For Ga3InSb4 (Pm), at which strain along [001] under uniaxial stress does the mean nearest-neighbour distance come to 2.6891 Å within 0.0020 Å? This is settled by PBE calculations in VASP. Runs can only be done at -4.5, -3, -1.5 and 0 %. Nothing in between is available.

A first calculation at 0 % comes out at 2.7096 Å. Because stretching a crystal usually moves its atoms apart, and the current value is too high, -3 % is the setting to try next. It gives 2.6882 Å. This meets the target of 2.6891 Å to within the tolerance, and the search ends.